Biaxial strain in the (001) plane as a handle on the minimum direct gap of BN (zinc blende)

The question is at which biaxial strain in the (001) plane the minimum direct gap of BN (zinc blende) reaches 9.413 eV, within 0.060 eV. I answered it with GFN1-xTB calculations in tblite 0.8.0. For reference, the setup only allows runs at -2, -1, 0, +1 and +2 %.

The first setting tried is 0 %, which gives 9.876 eV. That's too high, and from one run there's no telling which way to go, so the second run is at -2 %. It gives 9.911 eV.

Wrong direction. Going to the other side, at +2 %, gives 9.247 eV. Going by a straight line through the previous two points, the target should be near +1.0 %. At +1 %, the nearest setting on offer, the result is 9.551 eV. The target of 9.413 eV falls between the results for +1 % and +2 %, two neighbouring settings, yet neither one is close enough. +1 % comes nearest at 9.551 eV. Interpolating linearly between them puts the target at roughly +1.5 %.